# Adjusting strain along [100] under uniaxial stress to reach a target density of states near the Fermi level in BaRh2As2 (I4/mmm)

Calculations with r2SCAN in GPAW 26.7.0 are used to find at which strain along [100] under uniaxial stress the density of states near the Fermi level of BaRh2As2 (I4/mmm) equals 0.72 states/eV per atom, within 0.01 states/eV per atom. Calculations are available only at -1, 0, +1 and +2 %.

Starting at −1 %, the result is 0.66 states/eV per atom.

At the first setting, which lies at the edge of the range, the value was too low. The search continues on the only side left, with +1 %, and the result is 0.71 states/eV per atom.

That is within the tolerance: +1 % gives 0.71 states/eV per atom. In all, two runs were needed.